Here the pressure is varied until the volume per atom of In3BP4 (P-43m) comes to 21.07 Å³, allowing 0.02 Å³ either way. Each run is a PBEsol calculation in ABINIT. Of all the settings one might want, only 0, 0.5, 1, 1.5 and 2 GPa can actually be computed.

A first run at 1.5 GPa comes out at 20.83 Å³.

So far the result is too low, and because pressure lowers the volume per atom, the search moves to 0.5 GPa. That run gives 21.07 Å³.

That counts as a match for the target, and the search is finished after two runs.